# Screening films with (11-20) faces by ionisation energy

Among 10 films with (11-20) faces, we seek one whose ionisation energy is 5.769 eV within 0.040 eV, calculating candidates one by one with PBE in GPAW. Before these calculations, the structures were relaxed using PBEsol.

The table below lists the band gap of each candidate, taken from calculations carried out previously.

| candidate | crystal structure | film | band gap (eV) |
|---|---|---|---|
| Ga2AsN(11-20) | P3m1 | 5.4 Å | 0.6 |
| MgCdSeS(11-20) | P3m1 | 4.2 Å | 2.9 |
| ScInPN(11-20) | R3m | 7.5 Å | 1.3 |
| Si(11-20) | P6_3/mmc | 7.7 Å, H-capped | 1.7 |
| Cd2PI(11-20) | P3m1 | 4.3 Å | 2.4 |
| MgZnO2(11-20) | P3m1 | 4.9 Å | 2.3 |
| In2BAs3(11-20) | P3m1 | 8.0 Å | 0.7 |
| Zn2CdHgS4(11-20) | P3m1 | 9.8 Å | 1.6 |
| InAlSb2(11-20) | R3m | 4.5 Å | 1.3 |
| AlIn2Sb3(11-20) | P3m1 | 4.5 Å | 1.3 |

In earlier results for films with (11-20) faces, the band gaps and ionisation energies have mostly risen together, a larger band gap usually meaning a higher ionisation energy. The selection follows this pattern.

The first candidate is Ga2AsN(11-20), whose ionisation energy comes out at 4.982 eV. The value lies below the target, and Zn2CdHgS4(11-20), whose band gap of 1.6 eV is larger, is tried next. The result is 5.793 eV. The target of 5.769 eV is matched to within the tolerance, and the search among the crystals stops here.